Among 11 crystals of three elements, we look for one with a quasiparticle mass enhancement of 0.997, within 0.080, calculating the quasiparticle mass enhancement with PBEsol+DMFT in w2dynamics 1.1.5 on the bands of Quantum ESPRESSO 7.5 for one candidate at a time. All structures were taken from an earlier relaxation with PBEsol. The DMFT results are for the paramagnetic state at 600 K.

Each candidate's maximum instantaneous d-shell moment is already available from earlier calculations, and we list these values here.

| candidate | structure | max. instantaneous moment of a d shell (μB) |
|---|---|---|
| BaMoO3 | cubic perovskite | 1.775 |
| NdCuO3 | cubic perovskite | 0.945 |
| HfPdSi | Pnma | 0.802 |
| Mn4Si3Ge | R3 | 2.015 |
| ZrFePb | Ima2 | 1.831 |
| AlGaFe3 | R-3m | 2.057 |
| Co3Ni2Cu3 | P2/m | 1.706 |
| Co2NiAg | P4/mmm | 1.800 |
| LaCo2Ge2 | I4/mmm | 1.434 |
| TiAl10W | P312 | 1.694 |
| NbSi3O8 | Cmmm | 1.471 |

We are guided by earlier results for crystals of three elements, in which a larger maximum instantaneous d-shell moment mostly came with a larger quasiparticle mass enhancement.

For Co2NiAg, the first candidate, we obtain 4.779. The result exceeds the target, which points to a smaller maximum instantaneous d-shell moment. We therefore take HfPdSi (0.802 μB) and obtain 1.008. This is within the tolerance of the target value, so this crystal is the one we were looking for, found after two runs.